# What share of Sb replaced by As gives AlGa2InSb4 (Cm) the Young's modulus we want?

We want the share of Sb replaced by As at which AlGa2InSb4 (Cm) has a Young's modulus of 78.12 GPa, to within 0.90 GPa, and we find it with PET-OMAD-S calculations in UPET 0.3.1. Runs are possible at 0, 25, 50, 75 and 100 %, and at no other settings.

We start at 100 % and get 81.75 GPa.
The opening run sat at one end of the range of settings, and its value was too high. With only one direction left to explore, we move to 75 %, which produces 77.64 GPa.
This meets the target of 78.12 GPa within the tolerance, so no further runs are needed. In all, the search took two runs.